The question is at which strain along [0001] under uniaxial stress the elastic constant C13 of GaInP2 (P3m1) reaches 30 GPa, within 1 GPa. This can be answered with calculations using PBEsol in Quantum ESPRESSO 7.5. Runs can be set up at 0, +1.2, +2.4 and +3.6 %, but not at any setting other than these.

Starting at +3.6 %, the calculation gives 27 GPa. The first run used a setting at one end of the range, and its value came out too low. That leaves only the settings on one side, so the next run uses +1.2 %. It gives 34 GPa. A straight line through the last two runs reaches the target at about +2.6 %. The nearest available setting is +2.4 %, which gives 30 GPa. This result is close enough to 30 GPa, and the search ends after three runs.